**Locating the pressure at which Hf2Ti2C3N (R3m) reaches the wanted mean nearest-neighbour distance**

Task for Hf2Ti2C3N (R3m): tune the pressure until the mean nearest-neighbour distance hits 2.209 Å, within 0.002 Å. All runs use MACE-MPA-0 in MACE. The only settings we can calculate are 0, 3, 6 and 12 GPa.

The run at 6 GPa gives 2.198 Å.

The value so far is too low. Since pressure usually brings the atoms closer together, the next run moves to 0 GPa, which gives 2.214 Å.

From the last two runs a straight line gives roughly 1.9 GPa. We take 3 GPa as the nearest setting. Result: 2.206 Å.

The search ends here without a setting that fits. Results for 0 GPa and 3 GPa lie on either side of 2.209 Å, and neither is close enough. Of the two, 3 GPa is closest, giving 2.206 Å. Interpolating linearly between them gives about 1.9 GPa.